Using VASP with PBEsol, we locate the biaxial strain in the (001) plane at which TaNbO5 (P2/m) reaches a density of 4.86 g/cm³ to within 0.02 g/cm³. The available settings are limited to -2.4, -1.2, 0, +1.2 and +2.4 %.

At +2.4 %, the first calculation yields 4.64 g/cm³. The current value is too low. Since stretching a crystal usually lowers its density, the next run uses +1.2 % and gives 4.75 g/cm³. The last two runs define a straight line that meets the target at about 0.0 %. We therefore calculate at 0 %, the nearest option, which gives 4.85 g/cm³. This satisfies the tolerance, and the search concludes.